# Step by step: setting the lattice parameter a of ZnCu3 (P-6m2) with the share of Cu replaced by Au

Here we search for the share of Cu replaced by Au that gives ZnCu3 (P-6m2) a lattice parameter a of 2.795 Å, to within 0.020 Å. The calculations are done with PBE, using Quantum ESPRESSO 7.5. We cannot choose any setting we like here. The only ones we can run are 0, 22.2, 44.4, 77.8 and 100 %.

The search starts at 100 %, where the result is 2.955 Å. A value that is too high at an extreme setting narrows the search a good deal: only the settings on one side are left. Following this, we move on to 77.8 %. The calculation gives 2.914 Å. A straight line through the last two runs reaches the target at about 13 %. The nearest setting available is 22.2 %, and it gives 2.694 Å. If we draw a straight line through the last two results, it meets the target at roughly 48 %. We take the closest available setting, 44.4 %, and get 2.800 Å. This is within the tolerance, so we stop. In total the search needed four runs.